Crystals of the CsCl type: looking for a chosen transverse speed of sound

The aim is to find, among 10 crystals of the CsCl type, one whose transverse speed of sound is 2.843 km/s to within 0.080 km/s. Each candidate is calculated in turn with revPBE, using SIESTA 5.4.2. Below is the mean nearest-neighbour distance of each candidate, as found in earlier calculations.

```
candidate	mean nearest-neighbour distance (Å)
HfRu	2.83
TaNb	2.88
LiHg	2.85
AlRu	2.61
FeMo	2.63
RuSi	2.55
YZn	3.11
AlNi	2.52
TiRu	2.68
LaHg	3.38
```

Past results for crystals of the CsCl type point the way: a larger mean nearest-neighbour distance has mostly come with a lower transverse speed of sound, and the choice follows from that.

The first candidate is HfRu, and its transverse speed of sound comes out as 2.697 km/s. That is too low, so a crystal with a smaller mean nearest-neighbour distance is next: FeMo, whose mean nearest-neighbour distance is 2.63 Å. It gives 2.755 km/s. Below the target. AlRu has a smaller mean nearest-neighbour distance, 2.61 Å, and gives 3.682 km/s. We are closing this search with no hit. Judging by the results so far and the rule we searched by, the mean nearest-neighbour distance of the wanted crystal should lie between 2.61 Å and 2.63 Å. None of the untried candidates has a mean nearest-neighbour distance in that interval. The closest was FeMo, with 2.755 km/s.